## Looking through crystals that contain tin for a target volume per atom

Among 9 crystals that contain tin, one with a volume per atom of 15.0 Å³, within 0.8 Å³, is wanted. The calculations are done with SCAN in VASP, candidate by candidate.

The table below lists the mean atomic mass of each candidate, which is already known.

| candidate | structure | mean atomic mass (u) |
|---|---|---|
| SnPbTe2 | R-3m | 145.28 |
| GeSn2Pb | Pmm2 | 129.31 |
| Nb3Sn | Cu3Au type | 99.36 |
| RhSn | NiAs type | 110.81 |
| HfSnPb2O6 | Fm-3m | 80.76 |
| Si4Ge5Sn | Imm2 | 59.42 |
| PtSn2 | fluorite | 144.17 |
| ZrSnO3 | cubic perovskite | 51.59 |
| GeSn2N4 | P2_1/m | 52.30 |

For crystals that contain tin, a higher mean atomic mass has mostly gone together with a larger volume per atom in earlier results, and this helps us decide which candidate to try.

The search starts with Si4Ge5Sn, which gives 22.6 Å³.

The value lies above the target. We therefore choose a crystal with a lower mean atomic mass, namely ZrSnO3 (51.59 u), which gives 14.2 Å³.

This result meets the tolerance, so this crystal is the one we wanted.